# Which of the crystals that contain titanium has the wanted density

Among 10 crystals that contain titanium, which one has a density of 5.535 g/cm³, within 0.300 g/cm³? To answer this, we calculate the density with PBEsol in ABINIT, one candidate after another.

Below, the candidates appear with their known mean atomic mass.

```
candidate          mean atomic mass (u)
Ba2HfTiO6 (Amm2)                   59.7
TiAlWMo (F-43m)                    88.7
HfTiO4 (Pmmm)                      48.4
ZrTiSe4 (I-4m2)                    75.8
TiAg4Se4 (I-42m)                   88.4
HfTiPb2O6 (I4/m)                   73.7
SrMgTi2O6 (I-42m)                  30.4
TiGeO4 (Pnc2)                      30.7
TiPt (CsCl type)                  121.5
HfTiWN3 (P3m1)                     75.4
```

Earlier results suggest a rule that holds for crystals that contain titanium. Where the mean atomic mass is higher, the density is mostly higher as well. We follow this rule in choosing candidates. The first candidate is HfTiWN3. Its density comes out as 12.280 g/cm³. Too high. We move to a lower mean atomic mass and select SrMgTi2O6, with 30.4 u. There the value is 4.625 g/cm³. A straight line through the last two results puts the target at a mean atomic mass of about 35.7 u. Of the remaining candidates, TiGeO4 comes nearest, at 30.7 u. It gives 5.276 g/cm³. With this result the target is met. The search ends here.